### Target maximum zone-centre phonon frequency without LO shift of Al2GaInSb4 (Pmm2): scan in pressure

This section finds the pressure giving Al2GaInSb4 (Pmm2) a maximum zone-centre phonon frequency without LO shift of 318.55 cm⁻¹, within 1.00 cm⁻¹, using PET-OMAD-S calculations in UPET 0.3.1. Calculations are available only at 0, 1, 2, 3 and 4 GPa.

Run 1: 0 GPa, result 310.76 cm⁻¹.

Result of the first run, at an extreme setting: too low. Settings on one side are therefore excluded, and 1 GPa is run next. It gives 318.85 cm⁻¹.

This is within the tolerance, and the search ends.

Interpolation between runs places exactly 318.55 cm⁻¹ at about 0.96 GPa.